Exercise: at which pressure does the density of Ba2TaBiO6 (P4/mmm) reach 7.89 g/cm³, within 0.02 g/cm³? Calculations with PET-OMat-S in UPET 0.3.1 answer this. We may compute the crystal at 0, 2.5, 5 and 7.5 GPa and at no other setting.

The first run, at 0 GPa, gives 7.73 g/cm³. With the value too low and given that pressure raises the density, the search moves to 2.5 GPa. Result: 7.89 g/cm³. This matches 7.89 g/cm³ within the tolerance, which ends the search.